The goal is a crystal with a maximum gap near the Fermi level of 1.283 eV, within 0.060 eV, from a pool of 8 point defects in crystals that contain magnesium. Calculations with PBEsol, run in Quantum ESPRESSO 7.5, check the candidates one by one.

Earlier calculations give the change in volume per atom of each candidate, as listed below.

```
candidate  crystal structure                                                                defect  change in volume (%)
MgZnO2                  R-3m                                            Ga-doped, cell of 28 atoms                 1.792
Mg2TiO4                 Imma                                             N-doped, cell of 28 atoms                 1.017
MgCd4Se4S               Imm2                                                              12.5% As                -0.238
MgZn2CdO4                 Pm                                            Ga-doped, cell of 32 atoms                 0.571
Mg2V2O7                  P-1                                                              3.57% As                 1.156
Mg2SiO4               spinel                                                                25% Ga                 3.012
MgZn3O4                 Amm2                                            La-doped, cell of 32 atoms                 4.287
Mg2AsCl                 P3m1  Se-doped, −1.2% biaxial strain in the (0001) plane, cell of 36 atoms                 1.055
```

Among point defects in crystals that contain magnesium, a larger change in volume per atom has mostly gone with a larger maximum gap near the Fermi level in earlier results, and the search uses this to pick candidates.

Calculated first, Ga-doped MgZnO2 yields a maximum gap near the Fermi level of 2.344 eV. The result lies above the target. We move to a crystal with a smaller change in volume per atom, Ga-doped MgZn2CdO4 (0.571 %), and get 0.756 eV. A straight-line estimate from the last two runs calls for a change in volume per atom of around 0.976 %. Next comes N-doped Mg2TiO4, the nearest remaining candidate at 1.017 %, which gives 1.148 eV. A straight line through the last two results puts the target at a change in volume per atom of about 1.171 %. Of the crystals left, Mg2V2O7 with 3.57% As comes nearest, at 1.156 %, and gives 1.297 eV. Mg2V2O7 with 3.57% As meets the target with 1.297 eV, after four runs.